For CdH2O2 (P-3m1), the biaxial strain in the (0001) plane is sought at which the band gap amounts to 1.717 eV, with a tolerance of 0.006 eV. Calculations with PBE+D3(BJ) in Quantum ESPRESSO serve to find it. The settings open to calculation are restricted to -2.4, -1.6, -0.8 and 0 %.

The first run, at 0 %, gives 1.635 eV. The first run was made at the outermost setting available, and the value it gave lies below the target. Only settings on one side therefore remain, and the next run is made at -1.6 %, which gives 1.704 eV. The change was in the right sense but insufficient. A run further on, at -2.4 %, follows and yields 1.734 eV. No setting meets the tolerance. The settings -2.4 % and -1.6 % are neighbours, and their results enclose the target of 1.717 eV without either coming close enough. Of the two, -1.6 % comes closest, giving 1.704 eV. Interpolating linearly between them, the target would be reached at about -1.95 %.